Goal: the pressure at which the lattice parameter c of WMoSe2S2 (R3m) reaches 34.808 Å, within 0.040 Å. Calculations use GFN1-xTB in tblite 0.8.0. The available settings are 0, 1, 2 and 3 GPa. No others can be run.

Run 1, at 2 GPa: 34.506 Å. The result is too low. From physics, pressure usually shortens the lattice parameters. That points to 1 GPa as the next setting. 1 GPa gives 34.796 Å. Done. 1 GPa, with 34.796 Å. Total: two runs.